Using SIESTA 5.4.2 with PBE+U, we calculate the effective hole mass of 10 crystals that contain tantalum, one at a time, looking for a value of 1.465 mₑ within 0.030 mₑ. Before these calculations, all structures were relaxed using PBEsol.

The following table gives the minimum direct gap for each candidate, as found in earlier calculations.

```
candidate,structure,minimum direct gap (eV)
Ta3VO10,Pm,1.78
TaSbO5,P2/m,1.23
Li2TaSbO6,R-3,3.34
Ta3SbO10,Pmm2,1.70
Li2TaNbO6,R-3,2.97
Ta3SbO10,P4mm,1.59
Ta3VO10,P4mm,0.30
Li2TaVO6,R-3,1.83
Li2TaAsO6,R-3,3.14
Ta3NbO10,Pm,2.65
```

Earlier results for crystals that contain tantalum show that those with a larger minimum direct gap mostly have a larger effective hole mass, and we use this to guide the choice. The first candidate is Ta3SbO10 (Pmm2), whose effective hole mass comes out at 2.033 mₑ. Too high. A smaller minimum direct gap should help, so Ta3VO10 (P4mm) is next, with a minimum direct gap of 0.30 eV. It gives 1.483 mₑ. This crystal meets the requirement, so no further candidates need to be checked.